Screening crystals of space group P-3m1 by maximum atomic spin moment

We searched 15 crystals of space group P-3m1 for a maximum atomic spin moment of 2.542 μB within 0.100 μB, running LDA in SIESTA on one candidate at a time. The structures had been relaxed beforehand with PBE.

Each candidate's density of states near the Fermi level, taken from earlier calculations, is given in the table.

```
candidate   DOS within 0.2 eV of the Fermi level (states/eV per atom)
Fe2Si                                                           0.697
NiPd                                                            2.052
Co2Ru3                                                          1.583
MnCo2RuSi2                                                      0.566
MnCo2RuPb2                                                      0.585
Cu2Ru3                                                          1.590
NiPd5                                                           1.934
MnNi2O3                                                         0.935
Ni2CuO3                                                         0.683
MnCo2RuGe2                                                      0.520
CoCu                                                            0.636
MnZnTe2                                                         0.474
MnCo2RuSn2                                                      0.498
CoAg                                                            0.646
VCuS2                                                           1.023
```

In earlier results for crystals of space group P-3m1, the maximum atomic spin moment was mostly smaller when the density of states near the Fermi level was higher. The candidates were chosen with this in mind.

We started with Co2Ru3, which gave 0.646 μB.

The value fell short of the target, so we moved to a lower density of states near the Fermi level and took Fe2Si (0.697 states/eV per atom), which gave 2.556 μB.

This was the crystal being looked for, and the search ended there.